There are 13 candidates, all crystals that contain tungsten. The goal is a maximum zone-centre phonon frequency without LO shift of 501 cm⁻¹, with a tolerance of 20 cm⁻¹. Calculations use PET-MAD-S 1.6 in UPET, one crystal at a time. The table lists the mean nearest-neighbour distance for each candidate. The values come from earlier calculations.

```
candidate,structure,mean nearest-neighbour distance (Å)
TiNb3WC5,R3m,2.2025
WGeTe8,P422,2.8589
WS3,ReO3 type,2.3309
WMoN2,P-6m2,2.1659
W2Se3O3,Cmm2,2.0215
InRu2W,Heusler,2.7230
WMoSiGe,P3m1,2.5098
HfTaW2Mo2,Imm2,2.7823
WMoSi4,P4/nmm,2.5796
NbWO4,I-4m2,1.9918
TiWGe2,Pmm2,2.6568
Li3WF6,Fm-3m,2.0902
W6Mo,C2/m,2.7406
```

For crystals that contain tungsten, mean nearest-neighbour distance and maximum zone-centre phonon frequency without LO shift tend to move in opposite directions. Earlier results show a larger mean nearest-neighbour distance mostly paired with a lower maximum zone-centre phonon frequency without LO shift. This steers the choice. The search starts with W2Se3O3. The result is 1001 cm⁻¹. The value lies above the target. A candidate with a larger mean nearest-neighbour distance is needed. InRu2W, at 2.7230 Å, gives 203 cm⁻¹. By a linear estimate, the target lies near a mean nearest-neighbour distance of 2.4610 Å. The next candidate is WMoSiGe (2.5098 Å), the closest left. It gives 449 cm⁻¹. Too low. WS3, with a smaller mean nearest-neighbour distance of 2.3309 Å, comes next. It yields 356 cm⁻¹. The rule of thumb fails for WS3. The result moved away from the target. The mean nearest-neighbour distance is only a partial guide. Because the result is too low, a candidate with a smaller mean nearest-neighbour distance followed, namely WMoN2 with 2.1659 Å. The calculated value is 496 cm⁻¹. This is the crystal sought. The search ends.